A search among crystals that contain selenium for a given effective electron mass

The task is to find, among 9 crystals that contain selenium, one with an effective electron mass of 0.165 mₑ ± 0.020 mₑ. Candidates are calculated one by one with r2SCAN in VASP 6.6.1. All calculations start from structures relaxed with r2SCAN+D3(BJ). Earlier calculations give the minimum direct gap for each candidate. They are listed below.

```
candidate  structure  minimum direct gap (eV)
GaInSeS       P6_3mc                     1.33
WMoTeSe3        C2/m                     1.24
BiSbTe2Se       P2/m                     0.31
Hf2Se3S         P3m1                     1.61
Mo2TeSe2S     P2_1/m                     1.37
BiSbTe2Se         Pm                     0.41
GaSe            C2/m                     1.83
GaInTeSe         R3m                     0.93
MoTeSe        P6_3mc                     1.32
```

The candidates are crystals that contain selenium. In earlier results for such crystals, a larger minimum direct gap mostly went with a larger effective electron mass. This rule guides the search.

WMoTeSe3 goes first and gives 0.564 mₑ. This is above the target. A candidate with a smaller minimum direct gap is needed, and BiSbTe2Se (Pm) (0.41 eV) is chosen. It gives 0.172 mₑ. Its value meets the target of 0.165 mₑ. This is the crystal that was looked for.